We want the lattice parameter c of ScAlAs2 (R-3m) to come to 18.8683 Å, give or take 0.0100 Å, by changing the share of As replaced by S. Each run is a calculation with PBE in VASP. Only the following settings are available for runs: 0, 7.14, 12.5 and 25 %.

Starting at 0 %, we find 18.8398 Å.

An initial calculation at the limit of the range gave a value below the target. Only settings in one direction are therefore left, and 7.14 % follows with 18.8946 Å. We are left with two neighbouring settings, 0 % and 7.14 %, whose results bracket the target of 18.8683 Å without either falling within the tolerance. The closer result belongs to 7.14 %: 18.8946 Å. A straight line through both results meets the target at about 3.7 %.